The question here is which of 12 films with (0001) faces has a work function of 3.86 eV, within 0.05 eV. We calculate the work function one candidate at a time, with PBEsol in VASP.

The table below lists the mean nearest-neighbour distance of each candidate, taken from earlier calculations.

```
candidate,crystal structure,film,mean nearest-neighbour distance (Å)
VSi2(0001),P6_422,10.6 Å,2.4657
PrY2(0001),–,"8 Å, Y at the surface",3.1141
TiW2(0001),CdI2 type,8.2 Å,2.5714
In2Ni2Si(0001),–,"11 Å, Si at the surface",2.4756
Co(0001),P6_3/mmc,13.9 Å,2.4053
FeCo2(0001),P-3m1,6.1 Å,2.4404
Sn2Pb3(0001),–,"15 Å, Sn at the surface",3.3412
Zr3C2(0001),R-3c,5.4 Å,2.0182
Zr(0001),P6/mmm,5.2 Å,2.8657
Ta5Al6Co9(0001),–,"10 Å, Al at the surface",2.4659
Al(0001),P6_3/mmc,16.4 Å,2.8339
Pb(0001),hcp,17.5 Å,3.4152
```

Among films with (0001) faces, a larger mean nearest-neighbour distance has mostly gone with a smaller work function in earlier results, and the search uses this to choose candidates.

1. Our first calculation is for Sn2Pb3(0001), with a result of 4.04 eV.
2. We need to come down, so we try Pb(0001), whose mean nearest-neighbour distance of 3.4152 Å is larger. The calculation gives 3.85 eV.

The result lies within the tolerance, which makes this crystal the answer.